For AlGa5N6 (P31m), the biaxial strain in the (0001) plane is varied until the mean nearest-neighbour distance reaches 1.944 Å, within 0.001 Å. Each value comes from LDA in GPAW. Only the settings 0, +1.5, +3 and +4.5 % are available for runs.

We start at +1.5 % and obtain 1.935 Å. The current result is too low, and stretching a crystal usually moves its atoms apart. The search therefore moves to +4.5 % and obtains 1.950 Å. The last two runs, joined by a straight line, point to about +3.3 %. The closest setting we can use is +3 %, giving 1.944 Å. The result lies within the tolerance, and the search ends after three runs.